### Screening of crystals of two elements by maximum zone-centre phonon frequency without LO shift

The task is to find a crystal with a maximum zone-centre phonon frequency without LO shift of 145 cm⁻¹, within 10 cm⁻¹, among 8 crystals of two elements. Calculations run one by one with MACE-MPA-0 in MACE. Table of volumes per atom, one per candidate, from earlier calculations:

| candidate | volume per atom (Å³) |
|---|---|
| RhSi (P2_13) | 13.10 |
| Cd7Sb (P4/mmm) | 23.59 |
| Si3N4 (I-43d) | 9.75 |
| ZrN (rock salt) | 12.24 |
| HfAu2 (I4/mmm) | 18.68 |
| AgW (CsCl type) | 16.73 |
| V7Cu (I4/mmm) | 13.10 |
| IrRu5 (R32) | 13.97 |

The search relies on earlier results for crystals of two elements. In these, the maximum zone-centre phonon frequency without LO shift is mostly lower where the volume per atom is larger.

The first candidate is RhSi. Its maximum zone-centre phonon frequency without LO shift comes out as 328 cm⁻¹. Too high. So the next pick has a larger volume per atom. AgW, with 16.73 Å³, gives 150 cm⁻¹. This crystal fits. The search is complete after two runs.